Target: an effective hole mass of 0.9 mₑ ± 0.1 mₑ. Candidates: 11 crystals of four elements. Method: PBE, VASP 6.6.1, one candidate per run.

Earlier calculations give the following values of band gap for the candidates.

| candidate | band gap (eV) |
|---|---|
| ScAlGaN3 (I4mm) | 0.84 |
| Hf2SiGeO8 (Immm) | 1.56 |
| NaCaIn3P4 (P-43m) | 0.51 |
| Al6BAs6P (Imm2) | 0.97 |
| Y2GaInN4 (Cm) | 0.82 |
| Y6GaInN8 (C2/m) | 0.88 |
| La3Si2N3O4 (Immm) | 1.02 |
| LaLuSc2O6 (R32) | 3.77 |
| BaCd2AsP (P4mm) | 0.34 |
| Pb4Te2SeS (Fmmm) | 0.44 |
| Ga2In3BN6 (Cm) | 0.39 |

Earlier work on crystals of four elements shows that a larger band gap is mostly found together with a larger effective hole mass, and this is used to direct the search. First to be calculated is NaCaIn3P4, with 0.2 mₑ. Since the value lies below the target, Hf2SiGeO8 is chosen for its larger band gap of 1.56 eV. Its result is 1.7 mₑ. The last two results, taken on a straight line, point to a band gap of about 1.00 eV. The next candidate is therefore La3Si2N3O4 (1.02 eV), giving 0.9 mₑ. This crystal is therefore the one sought, and no further candidates are examined.